Which of 15 crystals that contain phosphorus has an elastic constant C33 of 312.4 GPa, within 10.0 GPa, is determined by calculating the elastic constant C33 for one candidate at a time with PET-OMAD-S in UPET. For each candidate, the volume per atom has been obtained in earlier calculations. The values are as follows.

| candidate | structure | volume per atom (Å³) |
|---|---|---|
| NaCdP | P6_3mc | 25.0 |
| La2PN | R-3m | 22.2 |
| YPbPS | P4/mmm | 23.6 |
| Ga5As2P2N | R3m | 19.3 |
| WP | I4_1md | 14.3 |
| In4SbAs2P | R3m | 29.0 |
| Al3Sb2P | P3m1 | 26.0 |
| B5SbAs2P2 | R3m | 13.6 |
| HfMoPC | P3m1 | 13.4 |
| HfAlTlP2 | P-4m2 | 24.3 |
| Y2GaP3 | P-6m2 | 20.6 |
| Al2InP3 | I-4m2 | 22.0 |
| Ga5AsP4 | I-4m2 | 20.6 |
| Al2PN | R-3m | 11.8 |
| AlGaIn2P4 | P3m1 | 22.8 |

For crystals that contain phosphorus, earlier results indicate that the elastic constant C33 is mostly lower where the volume per atom is larger. Candidates are chosen accordingly.

The first candidate is HfMoPC, with a calculated elastic constant C33 of 445.4 GPa. With the result too high, Ga5As2P2N is calculated next, as its volume per atom of 19.3 Å³ is larger. The value obtained is 167.7 GPa. The last two results, joined by a straight line, point to a volume per atom of about 16.2 Å³. The candidate WP, with 14.3 Å³, lies closest and gives 310.9 GPa. This result is close enough to 312.4 GPa, and the crystal is taken as the one sought. In total, three runs were made.